The question is at which shear strain between [001] and [010] the mean nearest-neighbour distance of ZrW3Si4 (Pmm2) reaches 2.536 Å, within 0.001 Å. Calculations with PBEsol in VASP 6.6.1 answer it. The permitted settings are 0, +1.5, +3 and +4.5 %. Runs at other settings are not possible.

Run one is at 0 %. It gives 2.545 Å. The opening run used the extreme setting at one end. Its value lay above the target. The remaining candidates all lie on one side of it. Of these, +1.5 % comes next. It yields 2.537 Å. The tolerance is met. The search is complete after two runs.